This part concerns SiC (P6_3/mmc). Using r2SCAN+rVV10 calculations in VASP, I search for the pressure at which its density is 2.627 g/cm³, give or take 0.020 g/cm³. I can only run calculations at the following settings: 0, 2, 4 and 8 GPa.

At 0 GPa I get 2.252 g/cm³.

The value so far was too low. Since pressure raises the density, I moved to 4 GPa, on the side this points to, and obtained 2.488 g/cm³.

From a straight line through the two most recent points, the target should be near 6.4 GPa. Running at 8 GPa, the closest available setting, gives 2.641 g/cm³.

That is close enough to the target of 2.627 g/cm³, and the search ends here.